The objective is a strain normal to the plane of 0.62 % for MgBr2 (CdI2 type), to within 0.06 %, by adjusting the biaxial strain in the (0001) plane. Each run is a PBE+D3(BJ) calculation in VASP 6.6.1. Only the following settings can be evaluated: -1, -0.5, +0.5 and +1 %.

At +1 %, the initial run gives −0.59 %.

The value so far is too low. Since a crystal that is stretched in a plane usually gets thinner across it, the next run uses −0.5 %, which gives 0.29 %.

A linear estimate from the last two runs places the target near −1.06 %. The run is therefore made at −1 %, the closest available setting, and gives 0.59 %.

This satisfies the tolerance, and the search is concluded.